Target: an elastic constant C12 of 91.87 GPa, within 4.00 GPa, among 13 crystals that contain lead. Candidates are calculated one at a time with PBEsol in VASP 6.6.1. Formation energy from earlier calculations, by candidate:

| candidate | structure | formation energy (eV/atom) |
|---|---|---|
| TiSnPb2O6 | Fm-3m | -1.936 |
| Ba2ZrPbO6 | Fm-3m | -2.602 |
| Zn2Pb | antifluorite | 0.326 |
| NaPbO2 | P4/mmm | -1.227 |
| CdPb3Se4 | R-3m | -0.517 |
| Li4PbSe2I2 | P4/mmm | -1.021 |
| HfTiPb2O6 | Fm-3m | -2.517 |
| Cd3PbTe4 | P-43m | -0.273 |
| CaPbO2 | P-6m2 | -1.923 |
| SnPbTeSe | R3m | -0.405 |
| Pb5Se4S | I4/mmm | -0.538 |
| SrPbSe2 | R-3m | -1.286 |
| HfPbO3 | cubic perovskite | -2.630 |

Guide for the choice: in earlier results on crystals that contain lead, those with a higher formation energy mostly had a lower elastic constant C12.

First candidate: Li4PbSe2I2. Its elastic constant C12 is 22.20 GPa. That is too low. Next comes a crystal with a lower formation energy: HfPbO3, at -2.630 eV/atom. It gives 93.15 GPa. With a target of 91.87 GPa, this crystal meets the criterion, and no further crystals are needed.